**Locating a wanted in-plane Young's modulus among sheets that contain selenium**

Which of 10 sheets that contain selenium reaches an in-plane Young's modulus of 126.8 N/m, within 3.0 N/m? To answer this, the in-plane Young's modulus is calculated with LDA in the unnamed code, one candidate after another. For each of the candidates, the mean nearest-neighbour distance is known from previous calculations, as summarised in the table that follows.

```
candidate,mean nearest-neighbour distance (Å)
Sn2Se3S,2.6349
ZrSnSe4,2.6634
TaSeS,2.4823
InBiSe3,2.7416
Sn4SeS7,2.5640
WSe2,2.5074
WSeS,2.4280
SnSe2,2.6887
SnSeS,2.6000
MoSeS,2.4209
```

Earlier results for sheets that contain selenium show that those with a larger mean nearest-neighbour distance mostly have a lower in-plane Young's modulus, and this trend guides the choice of candidates.

The search begins with ZrSnSe4, whose in-plane Young's modulus comes out as 48.1 N/m. With the value too low, the next choice is MoSeS, which has a smaller mean nearest-neighbour distance of 2.4209 Å and gives 128.2 N/m. This crystal thus meets the target of 126.8 N/m, which concludes the search.